Calculations with HSEsol, performed in VASP, are used to find the share of Ge replaced by Si at which NbCoGe (half-Heusler) has a band gap of 1.644 eV, allowing a deviation of 0.001 eV. Structural relaxation was done separately, with HSE06, before the properties were calculated. Calculations are available only at the settings 0, 25, 50, 75 and 100 %.

Starting at 25 %, the calculation produces 1.647 eV.

A second point is needed, as the value is too high but one run cannot show which way to go. At 75 %, the result is 1.575 eV.

The runs at 25 % and 75 % enclose the target, so 50 %, which lies between them, is tried next and gives 1.644 eV.

This is close enough to the target of 1.644 eV, and the search stops.

The complete sequence of runs is shown in the table that follows, from first to last.

```
share replaced (%)  band gap (eV)
25                          1.647
75                          1.575
50                          1.644
```